Which of 10 crystals of space group Amm2 that contain rhodium has a density of 6.86 g/cm³, within 0.20 g/cm³? The density is calculated with PBEsol in VASP 6.6.1, one candidate at a time. The search is guided by the mean atomic mass, which is known for all candidates:

```
candidate     mean atomic mass (u)
TiAl3CoNiRh2                 56.53
Co3Ni2Rh                     66.18
Ba2Sr2RhIrO8                 62.36
Ta2Cu5Rh                     97.82
Ti3AlCoNiRh2                 61.75
Co7Rh                        64.43
Co3Rh3W2                    106.65
Al7Co4CuRh2                  49.57
V3Rh5                        83.42
CoRh                         80.92
```

Among crystals of space group Amm2 that contain rhodium, earlier results show a common trend: the higher the mean atomic mass, the higher the density, in most cases. This trend directs the search.

First, Ba2Sr2RhIrO8 is calculated, with a density of 7.21 g/cm³.

This is too high, so a crystal with a lower mean atomic mass is taken next: Ti3AlCoNiRh2, with 61.75 u. It gives 7.62 g/cm³.

The rule of thumb fails for Ti3AlCoNiRh2, whose result moved away from the target. The mean atomic mass is a guide, not a complete description, and further candidates are needed. Since the value exceeds the target, we turn to a crystal with a lower mean atomic mass, TiAl3CoNiRh2 (56.53 u). Its result is 7.34 g/cm³.

A candidate with a lower mean atomic mass should bring the value down. The next one is Al7Co4CuRh2, whose mean atomic mass is 49.57 u, and it gives 6.81 g/cm³.

With a result this close to 6.86 g/cm³, this crystal is the one looked for, and the search is complete.